## Screening of crystals of space group P-42_1c for a set band gap

The aim is to find, among 8 crystals of space group P-42_1c, one with a band gap of 0.552 eV, within 0.080 eV. Candidates are calculated one at a time with PBE in VASP.

Below, the known mean atomic mass is given for each candidate.

| candidate | mean atomic mass (u) |
|---|---|
| Na3AsTe4 | 82 |
| Pd4Se | 101 |
| Na3AsSe4 | 57 |
| Na3AsS4 | 34 |
| Na3PS4 | 29 |
| Na4SnS4 | 38 |
| Pd4S | 92 |
| Na3SbS4 | 40 |

For crystals of space group P-42_1c, earlier results indicate that the band gap is mostly smaller where the mean atomic mass is higher, which informs the choice of candidate. Na3AsS4 is the first candidate. Its band gap is 1.514 eV. Too high. Next comes Na3AsSe4, whose mean atomic mass is higher at 57 u, and it gives 0.540 eV. This matches the target of 0.552 eV within the tolerance, and after two runs the crystal sought has been found.